We want to find the pressure that brings the density of WMoO6 (Cmmm) to 5.586 g/cm³, within 0.020 g/cm³. The density is calculated with r2SCAN, using VASP. Runs are possible at 0, 5, 10 and 15 GPa and at no other setting.

Starting at 0 GPa, the calculation gives 5.201 g/cm³.
The value so far is too low. Since pressure raises the density, the next run moves to 10 GPa, which gives 5.470 g/cm³.
Drawing a straight line through the last two results gives about 14.3 GPa for the target. The closest setting that can be run is 15 GPa. It gives 5.596 g/cm³.
This meets the tolerance, and no further runs are needed.

A complete record of the runs, kept in the order in which they were made, is given below.

| pressure (GPa) | density (g/cm³) |
|---|---|
| 0 | 5.201 |
| 10 | 5.470 |
| 15 | 5.596 |